Crystals of the NiAs type that contain arsenic screened for a target density of states near the Fermi level

This search covers 9 crystals of the NiAs type that contain arsenic. The goal is a density of states near the Fermi level of 0.65 states/eV per atom, within 0.02 states/eV per atom. Candidates are calculated one at a time with PBE in FLEUR. Before these calculations, all structures were relaxed with PBEsol. For all candidates, the mean atomic mass is known in advance. It is listed below.

```
candidate  mean atomic mass (u)
GaAs                      72.32
MnAs                      64.93
TiAs                      61.39
CrAs                      63.46
NiAs                      66.81
VAs                       62.93
MoAs                      85.44
TaAs                     127.94
FeAs                      65.38
```

Earlier data on crystals of the NiAs type that contain arsenic help here. In these, the density of states near the Fermi level is mostly lower where the mean atomic mass is higher. This tells us which candidate to try.

The first calculation is for TiAs. It gives 0.82 states/eV per atom.

Too high. We move to a higher mean atomic mass and choose MoAs (85.44 u). The result is 0.51 states/eV per atom.

A straight line through the last two results puts the target at a mean atomic mass of about 74.58 u. Of the remaining candidates, GaAs comes nearest, with 72.32 u. It gives 0.42 states/eV per atom.

Against the rule of thumb, GaAs moved the result away from the target. So the mean atomic mass does not explain everything. The search continues. We are below the target. Next is VAs, with a lower mean atomic mass of 62.93 u. Its result is 0.66 states/eV per atom.

This is the crystal we were looking for. The search stops here.